# Target lattice parameter b of LaTi2SbO6 (Cm) reached through the pressure

Calculations with AM05 in SIESTA are used to find the pressure at which LaTi2SbO6 (Cm) has a lattice parameter b of 5.256 Å, to within 0.010 Å. Calculations are available for 0, 4, 8 and 16 GPa only.

The search is started at 0 GPa, which gives 5.465 Å. So far the value is too high. 4 GPa is tried next, since pressure usually shortens the lattice parameters. It gives 5.398 Å. A straight line through the last two runs reaches the target at about 12.5 GPa. The nearest available setting, 16 GPa, gives 5.259 Å. This result lies within the tolerance, so no further runs are made.